For MoGeC2 (P3m1), the density should come to 6.387 g/cm³, within 0.007 g/cm³. Calculations with PBEsol in the unnamed code determine the strain along [0001] under uniaxial stress needed. Calculations are available only at the following settings: 0, +1.5, +3 and +4.5 %.

The first run, at +3 %, gives 6.438 g/cm³. The value so far is too high. Since stretching a crystal usually lowers its density, the next run moves to +4.5 %, which gives 6.391 g/cm³. Here the result meets the tolerance, and the search ends.